This memo reports a search among 10 crystals that contain platinum for one with a density of states near the Fermi level of 0.88 states/eV per atom, to within 0.03 states/eV per atom. Candidates are calculated one after another with PBE using Quantum ESPRESSO 7.5. The table below lists the mean nearest-neighbour distance of each candidate, taken from earlier calculations.

| candidate | mean nearest-neighbour distance (Å) |
|---|---|
| TiPt2IrSi4 (Pm) | 2.4581 |
| CoPtTe2 (R-3m) | 2.5365 |
| TaFeNiPt (P4mm) | 2.6137 |
| MnPtO4 (Cmmm) | 1.9304 |
| FeCoPt2 (Cmmm) | 2.6800 |
| FeNi2Pt (R3m) | 2.5334 |
| Li2Pt (P6/mmm) | 2.5060 |
| TiPdPt2Si4 (Pm) | 2.4709 |
| FeCoNiPt (Pmmm) | 2.5831 |
| Ni3Pd2PtSi3 (Pm) | 2.3535 |

Within crystals that contain platinum, the mean nearest-neighbour distance and the density of states near the Fermi level have tended to rise together: those with a larger mean nearest-neighbour distance mostly have a higher density of states near the Fermi level. This informs the choice. Run 1: FeCoNiPt, with 0.73 states/eV per atom. That is too low, so a crystal with a larger mean nearest-neighbour distance is next: FeCoPt2, with a mean nearest-neighbour distance of 2.6800 Å. It gives 0.89 states/eV per atom. Since this crystal fits, the search stops after two runs.